Tuning the band gap of Ag2O (Pn-3m) by share of O replaced by S

This page records a search for the share of O replaced by S that brings the band gap of Ag2O (Pn-3m) to 0.70 eV (tolerance 0.08 eV), using PBE as implemented in the unnamed plane-wave code. Calculations are available only at 0, 25, 50, 75 and 100 %.

Starting at 25 %, the calculation returns 0.31 eV.
The value is too low. To establish which way to move, a further run is made at 0 %, with the result 0.00 eV.
The last two runs, joined by a straight line, point to approximately 56 %. At 50 %, the closest available setting, the value is 0.72 eV.
This result is close enough to the target, within the stated tolerance, and the search ends at this point.